We want the biaxial strain in the (0001) plane at which SiSn (wurtzite) has a density of 4.32 g/cm³, within 0.01 g/cm³. The calculations for this are done with PBE in GPAW 26.7.0. One practical point before we go on: calculations can be done only at -0.5, 0, +0.5 and +1 %.

The first run, at 0 %, gives 4.38 g/cm³.

So far the value is too high. Here some physics helps: stretching a crystal usually lowers its density. Following that, we try +0.5 % and get 4.34 g/cm³.

Good direction, but not enough. We try +1 %, further on, which gives 4.31 g/cm³.

Good, that lies within the tolerance of the target value. The search ends here.